# The search for a given band gap among crystals that contain zinc

This section searches 11 crystals that contain zinc for one whose band gap equals 2.609 eV, allowing a deviation of 0.050 eV. Each candidate is calculated separately in GPAW 26.7.0 with PBE0@PBE. The calculations were performed on crystal structures that had first been relaxed with rev-vdW-DF2. For all candidates, the mean atomic mass is known in advance and is given below.

\begin{tabular}{lrr}
\hline
candidate & structure & mean atomic mass (u) \\
\hline
Zn3SnS4 & Pm & 55.39 \\
ZnSnS2 & P-6m2 & 62.05 \\
ZnSnO2 & P4mm & 54.02 \\
ZnSnO2 & Cm & 54.02 \\
Zn5Ge3O8 & Cm & 42.05 \\
ZnSnO2 & P4/nmm & 54.02 \\
Zn5Sn3TeSe7 & Pm & 85.21 \\
ZnPbS2 & P-6m2 & 84.17 \\
ZnGeO2 & P4mm & 42.50 \\
ZnGeO2 & C2/m & 42.50 \\
ZnSnTe2 & R3m & 109.82 \\
\hline
\end{tabular}

In selecting candidates, use is made of the observation, based on earlier results for crystals that contain zinc, that a higher mean atomic mass is mostly associated with a smaller band gap.

As the first candidate, ZnSnO2 (P4mm) is calculated, yielding a band gap of 3.011 eV. Since the result exceeds the target, the next candidate is chosen with a higher mean atomic mass. This is ZnSnS2, with a mean atomic mass of 62.05 u, and its calculation yields 2.625 eV. The result matches the target of 2.609 eV within the tolerance, so this crystal is identified as the one sought.